## Searching crystals that contain lutetium for a target minimum direct gap

Among 9 crystals that contain lutetium, we want one whose minimum direct gap is 3.2 eV, within 0.1 eV. The minimum direct gap is calculated for each candidate in turn, with SCAN in VASP 6.6.1. Structural relaxation was done separately and earlier, with PBEsol. For reference, the known values of mean atomic mass are:

```
candidate          mean atomic mass (u)
Lu2ZnO4 (I4/mmm)                  68.47
Lu2AsPO8 (I-4m2)                  48.65
LuVO4 (I4_1/a)                    48.32
LuGa2InO6 (R3)                    52.52
LuTlTe2 (R-3m)                   158.64
LaLuAl2O6 (I-42m)                 46.38
LuTlSe2 (R-3m)                   134.32
LuYO3 (R-3c)                      62.37
LuScO3 (R3m)                      53.58
```

Among crystals that contain lutetium, those with a higher mean atomic mass mostly have a smaller minimum direct gap, judging by earlier results. That shapes which candidate we try.

For the first candidate, LuTlTe2, the minimum direct gap is 1.6 eV. That is too low, so we move to a crystal with a lower mean atomic mass: Lu2ZnO4, at 68.47 u. It gives 3.2 eV. The search is done, since this crystal is the match. Total: two runs.